The aim is to find, among 13 crystals that contain magnesium, one whose elastic constant C12 is 23.9 GPa within 4.0 GPa. Candidates are done one at a time, with SevenNet-l3i5 in SevenNet 0.13.0. For each candidate, the mean nearest-neighbour distance is already known from earlier calculations. The values follow.

```
candidate                  mean nearest-neighbour distance (Å)
MgBeSi2As4 (I-4)                                         2.360
MgIrP2 (R3m)                                             2.275
MgBi2O6 (P4_2/mnm)                                       2.114
MgGa6Co6 (P6/mmm)                                        2.499
Mg4ZnO5 (I4/m)                                           2.120
Mg3Te2Se (P6_3mc)                                        2.704
MgAl2Se4 (spinel)                                        2.573
MgHfInC (P-6m2)                                          2.484
Sr3MgO (Pm-3m)                                           2.911
Mg2GeSnSe6 (R3)                                          2.627
MgBeGe2As4 (I-4)                                         2.376
MgCuGeSnO6 (R3)                                          1.976
MgTiO3 (cubic perovskite)                                2.080
```

The candidates are crystals that contain magnesium. In earlier results for such crystals, a larger mean nearest-neighbour distance mostly went with a lower elastic constant C12. This rule guides the search.

The first candidate is MgBeGe2As4. Its elastic constant C12 comes out at 49.0 GPa. That is too high. The next candidate has a larger mean nearest-neighbour distance. It is MgAl2Se4, at 2.573 Å, and it gives 57.2 GPa. This is a step away from the target, contrary to the rule of thumb. The mean nearest-neighbour distance of MgAl2Se4 did not predict it well. The search continues. Since the value is above the target, Sr3MgO is chosen next for its larger mean nearest-neighbour distance of 2.911 Å. It yields 21.3 GPa. Its value meets the target of 23.9 GPa. This is the crystal that was looked for.